**In search of the right biaxial strain in the (001) plane: the band gap of Si2GeO6 (C2)**

Calculations with GLLB-SC, performed in GPAW 26.7.0, are used to locate the biaxial strain in the (001) plane at which Si2GeO6 (C2) has a band gap of 8.12 eV, within 0.01 eV. The geometries were not optimised in these calculations but taken from an earlier relaxation with r2SCAN. Within this study, a crystal can be computed at 0, +0.8, +1.6 and +2.4 % only.

The search begins at 0 %, where the result is 8.21 eV. Since the first run already used an extreme setting and its result came out too high, there was no choice about the direction of the next step. That step was +1.6 %, with a result of 8.16 eV. A straight line through the last two runs reaches the target at about +2.88 %. The nearest available setting is +2.4 %, which gives 8.12 eV. That is close enough to the target of 8.12 eV, so the search stops after three runs.